## In search of the right pressure: the lattice parameter c of ScAlO3 (R3c)

Using MACE-MPA-0 in MACE, I looked for the pressure at which the lattice parameter c of ScAlO3 (R3c) equals 13.246 Å to within 0.010 Å. The settings available to me were limited to 0, 2, 4 and 6 GPa.

My first run, at 0 GPa, gives 13.331 Å. So far the value was too high. It is well established that pressure usually shortens the lattice parameters, so the next setting to try was 4 GPa, and it gave 13.173 Å. Fitting a straight line to the last two runs points to about 2.2 GPa. The nearest setting, 2 GPa, gives 13.251 Å. This is within the tolerance, so the search is over.